The question here is at which pressure the density of MgTe (wurtzite) reaches 4.1 g/cm³, within 0.1 g/cm³. Calculations with PBE in VASP are used to answer it. Calculations are available only at the following settings: 0, 1.5, 3 and 6 GPa.

A first calculation at 0 GPa yields 3.7 g/cm³. With the result too low, we can rely on a simple physical fact: pressure raises the density. The setting that this suggests next is 1.5 GPa, and it gives 3.8 g/cm³. Following a straight line through the previous two results leads to about 6.0 GPa, so the next run is at 6 GPa. It gives 4.2 g/cm³. This is within the tolerance, so the search ends here after three runs.

Each run mentioned above appears in the table that follows, listed in the sequence in which it was made.

\begin{tabular}{lr}
\hline
pressure (GPa) & density (g/cm³) \\
\hline
0 & 3.7 \\
1.5 & 3.8 \\
6 & 4.2 \\
\hline
\end{tabular}